Calculations with MACE-MPA-0+D3(BJ), performed in MACE, are used to determine the biaxial strain in the (110) plane at which RbHf2GaO6 (P4/mmm) attains a mean nearest-neighbour distance of 2.0890 Å, within 0.0020 Å. The admissible settings for a run are limited to 0, +1.5, +3 and +4.5 %.

Starting at 0 %, the calculation gives 2.0755 Å.

At this stage the result was too low. It is known that stretching a crystal usually moves its atoms apart. Accordingly, the search moved to +1.5 %, where the calculated value was 2.0884 Å.

This satisfies the tolerance. In total the search comprised two runs.